Among 10 crystals that contain zinc, one with a band gap of 1.16 eV, within 0.07 eV, is sought. Calculations use PBE+D3(BJ) in Quantum ESPRESSO, one candidate per run. Structures: relaxed in advance with PBEsol, not with the method used for these values.

Each candidate's mean atomic mass is available in advance, as listed:

| candidate | structure | mean atomic mass (u) |
|---|---|---|
| MgZn2O3 | P3m1 | 34 |
| Zn3CdO4 | Pm | 47 |
| MgZnO2 | R3m | 30 |
| MgZn2CdTe4 | Pm | 97 |
| ZnPbAsP | P3m1 | 95 |
| MgZnCd2S4 | P222_1 | 55 |
| ZnCdSn2O6 | R3 | 51 |
| Zn2Cd4Se3S3 | P3m1 | 76 |
| Zn2HgSeS2 | P3m1 | 79 |
| ZnHg6Te6Se | R3m | 151 |

Guide for crystals that contain zinc: a higher mean atomic mass mostly means a smaller band gap, according to earlier results.

1. Candidate 1: Zn3CdO4. Result: 0.36 eV.
2. Since the value falls short of the target, MgZnO2 is chosen next for its lower mean atomic mass of 30 u. Result: 1.77 eV.
3. A straight line through the last two results places the target at a mean atomic mass of about 37 u. Of the remaining candidates, MgZn2O3 is nearest, at 34 u, and gives 1.27 eV.

Search closed without a match. The results so far and the search rule place the wanted crystal at a mean atomic mass between 34 u and 47 u. None of the untried candidates falls in that interval. Closest result: MgZn2O3, at 1.27 eV.